Which of 12 films with (11-20) faces has an ionisation energy of 7.56 eV within 0.10 eV? To answer this, the ionisation energy was calculated candidate by candidate using PBE0@PBE in GPAW. Atomic positions and cell parameters were taken from earlier relaxations with PBEsol.

Values of the band gap from earlier calculations are collected below for all candidates.

| candidate | crystal structure | film | band gap (eV) |
|---|---|---|---|
| MgCdS2(11-20) | P3m1 | 4.1 Å | 4.643 |
| GeTe(11-20) | – | 10 Å, Ge at the surface | 1.462 |
| GaAl3N4(11-20) | P3m1 | 4.7 Å | 3.774 |
| BaHfS3(11-20) | P3m1 | 8.9 Å | 3.471 |
| Al2O3(11-20) | R-3c | 9.6 Å | 5.803 |
| Zn2PI(11-20) | P3m1 | 6.0 Å | 3.590 |
| NaSbTe2(11-20) | R-3m | 10.9 Å | 1.558 |
| BeO(11-20) | wurtzite | 10.8 Å | 8.366 |
| AlGaB2N4(11-20) | P3m1 | 4.3 Å | 3.582 |
| Li4PCl(11-20) | R-3m | 4.2 Å | 3.082 |
| Ca2BrCl3(11-20) | P-6m2 | 7.1 Å | 6.182 |
| LaYO3(11-20) | P3m1 | 5.7 Å | 4.582 |

Earlier results for films with (11-20) faces show that those with a larger band gap mostly have a higher ionisation energy. This trend guided the choice of candidates.

For BeO(11-20), the first candidate, the calculated ionisation energy is 9.05 eV. To lower the result, a candidate with a smaller band gap was selected: Ca2BrCl3(11-20), with 6.182 eV. It gives 7.63 eV. With this result within the tolerance, the search is complete. It required two runs.